Searching crystals that contain niobium for a wanted volume per atom

Sought is a crystal among 12 crystals that contain niobium whose volume per atom lies within 0.20 Å³ of 12.48 Å³. Calculations use PBEsol in GPAW, one candidate after another.

Known in advance is the mean atomic mass of every candidate:

| candidate | structure | mean atomic mass (u) |
|---|---|---|
| HfNbC2 | P4/nmm | 73.85 |
| NbW2Mo | P4mm | 139.13 |
| NbVBC | R3m | 41.67 |
| CaNbO3 | cubic perovskite | 36.20 |
| TaNb2SbC2S2 | Pmm2 | 72.08 |
| Nb3AlCuMo3 | R3 | 82.14 |
| TaNb5N6 | Pmm2 | 60.79 |
| NbMoN2 | P-6 | 54.22 |
| Nb2Co3Ru3 | P-4m2 | 83.23 |
| NbW3 | Fm-3m | 161.11 |
| NbW3 | Cu3Au type | 161.11 |
| NbCoNiIr | Pmmm | 100.69 |

Among crystals that contain niobium, a higher mean atomic mass has mostly gone with a larger volume per atom in earlier results, so the search uses this as a guide.

1. First comes Nb3AlCuMo3. Its volume per atom is 15.56 Å³.
2. That is too high, so a crystal with a lower mean atomic mass comes next: CaNbO3, with a mean atomic mass of 36.20 u. It gives 12.57 Å³.

This is the crystal that was looked for, so the search ends here.